Question: which of 8 crystals that contain nitrogen has a maximum zone-centre phonon frequency without LO shift of 674.85 cm⁻¹, within 10.00 cm⁻¹? The maximum zone-centre phonon frequency without LO shift is calculated for one candidate at a time with PET-OMAD-S in UPET. Earlier calculations give the mean nearest-neighbour distance for every candidate, as listed below.

```
candidate	mean nearest-neighbour distance (Å)
KTiCuN2 (P-4m2)	2.162
YInN2 (P4/mmm)	2.385
Si2Ge3SnN8 (Pm)	1.801
BSbN2 (P3m1)	1.742
InN (wurtzite)	2.159
HfN (rock salt)	2.248
Hf8Mo4CN3 (P-3m1)	2.403
TiWN (Cm)	2.063
```

Among crystals that contain nitrogen, a larger mean nearest-neighbour distance has mostly gone with a lower maximum zone-centre phonon frequency without LO shift in earlier results, and the search uses this as a guide. First up is KTiCuN2, at 541.73 cm⁻¹. Next, TiWN, picked for its smaller mean nearest-neighbour distance of 2.063 Å because the last value was too low. It returns 640.56 cm⁻¹. That is too low, so a crystal with a smaller mean nearest-neighbour distance is next: Si2Ge3SnN8, with a mean nearest-neighbour distance of 1.801 Å. It gives 1009.51 cm⁻¹. After three runs, the search ends without a candidate. The guiding rule and the data collected place the required mean nearest-neighbour distance between 1.801 Å and 2.063 Å, and no remaining untried candidate lies there. Closest result: TiWN, with 640.56 cm⁻¹.